Candidates are taken from 8 crystals of space group P-43m that contain arsenic and calculated one by one with the unnamed code at the PBE level, until one has a bulk modulus within 4.0 GPa of 47.0 GPa. Values of the formation energy, known from earlier calculations, are:

```
candidate,formation energy (eV/atom)
Li4Zn4As3P,-0.5311
Ti4Co4SbAs3,-0.7651
In4AsP3,-0.2366
In4As3P,-0.2359
Si3As4,-0.0187
Ge3As4,0.0031
Ti4Co4Sb3As,-0.6769
Li4Zn4AsP3,-0.5555
```

Among crystals of space group P-43m that contain arsenic, a higher formation energy has mostly gone with a lower bulk modulus in earlier results, and the search uses this.

Ti4Co4SbAs3 is calculated first. Result: 155.4 GPa. Since the value is above the target, Si3As4 is chosen for its higher formation energy (-0.0187 eV/atom). Result: 57.8 GPa. The result exceeds the target. The next choice, Ge3As4, has a higher formation energy of 0.0031 eV/atom and gives 47.7 GPa. This is the crystal being searched for, and the search ends.